### Finding a target maximum zone-centre phonon frequency without LO shift among crystals that contain iridium

We look for a maximum zone-centre phonon frequency without LO shift of 208 cm⁻¹, within 20 cm⁻¹, among 12 crystals that contain iridium. Each candidate is calculated separately. The method is PBEsol, the unnamed program. We start from the mean atomic mass, which is known for all candidates:

```
candidate   structure  mean atomic mass (u)
Ir2CS        P6_3/mmc                   107
NbRhIr2        P4/mmm                   145
NiIr3          P4/mmm                   159
K2IrF6          P-3m1                    43
PdIrSi2        P4/mmm                    89
Ir3Ru3W2        P-6m2                   156
Al4CuIr          I422                    61
Ti5Ir3         P4/mmm                   102
TiIrO4           Cmmm                    51
NiPd2IrGe2     P4/nmm                   102
TaIrWMo         F-43m                   163
AgIrRuMo         P3m1                   124
```

We choose the next candidate with a rule from earlier results. For crystals that contain iridium, the maximum zone-centre phonon frequency without LO shift is mostly lower when the mean atomic mass is higher.

First we calculate Ir2CS. Its maximum zone-centre phonon frequency without LO shift is 380 cm⁻¹. This is too high. So we pick a crystal with a higher mean atomic mass: NbRhIr2, with 145 u. It gives 206 cm⁻¹. This is the crystal we want. It took two runs to find it.